**Search for a target effective electron mass among crystals that contain zinc**

To find which of 13 crystals that contain zinc reaches an effective electron mass of 0.22 mₑ to within 0.01 mₑ, candidates were calculated in turn using r2SCAN as implemented in VASP 6.6.1.

The table below lists the candidates together with their minimum direct gap, taken from earlier calculations.

```
candidate      structure  minimum direct gap (eV)
Zn2Pb3Se2S3           Cm                     1.58
Mg3ZnSi2Ge2N8         P1                     3.89
Mg3Zn3Te5S          P3m1                     1.87
Zn3CdO4             R-3m                     0.89
Zn5TeSeS3           Imm2                     1.68
ZnHgPbSe3           P3m1                     1.08
Na4ZnAsP             R3m                     1.31
Zn5TeS4            I-4m2                     1.71
Mg5ZnO6             Cmmm                     4.75
Zn3CdO4               Cm                     0.75
ZnPb2S3             Immm                     1.48
MgZn2CdS4          I-42m                     2.62
NaZnCO3F           P-6m2                     2.82
```

In earlier results for crystals that contain zinc, the minimum direct gap and the effective electron mass mostly rise together, and this relation guided which candidate came next.

For Mg3ZnSi2Ge2N8, the first crystal calculated, the effective electron mass is 0.30 mₑ. As the value is above the target, NaZnCO3F is chosen next for its smaller minimum direct gap of 2.82 eV, and it gives 0.45 mₑ. The value for NaZnCO3F departs from the expected trend, and the minimum direct gap is therefore not all that counts. Since the value exceeds the target, the next candidate is Zn3CdO4 (Cm), whose minimum direct gap is smaller at 0.75 eV. Its result is 0.14 mₑ. The straight line connecting the two most recent results reaches the target at a minimum direct gap of about 1.28 eV, so Na4ZnAsP, with 1.31 eV, is calculated next. It gives 0.21 mₑ. Its result meets the target of 0.22 mₑ within the tolerance, which identifies it as the crystal sought.